We search 12 crystals of three elements for a mean nearest-neighbour distance of 2.80 Å, within 0.02 Å. One candidate is calculated at a time, with PBEsol in GPAW.

Candidates and their known mean atomic mass:

\begin{tabular}{lr}
\hline
candidate & mean atomic mass (u) \\
\hline
Ag3AuSn4 (P2/m) & 124.4 \\
GaMoAs (I4mm) & 80.2 \\
Hf2FePt3 (R-3m) & 166.3 \\
KCu4Se3 (P4/mmm) & 66.3 \\
Si4Ge7Sn (P3m1) & 61.6 \\
RbCo2As2 (I4/mmm) & 70.6 \\
Nb2CoCu (Pm) & 77.1 \\
Si3GeC2 (C2) & 30.2 \\
NaGaS2 (I-42d) & 39.2 \\
CaCuS2 (P4/mmm) & 41.9 \\
Ca2GaSn (Amm2) & 67.1 \\
Ga2AsCl (Pmn2\_1) & 62.5 \\
\hline
\end{tabular}

In earlier results for crystals of three elements, the mean atomic mass and the mean nearest-neighbour distance mostly rise together. A higher mean atomic mass points to a larger mean nearest-neighbour distance. This guides the search.

The search begins with Nb2CoCu, which gives 2.58 Å. Too low. We pick a candidate with a higher mean atomic mass, Ag3AuSn4 (124.4 u). The result is 2.80 Å. This crystal meets the target of 2.80 Å. The search ends here.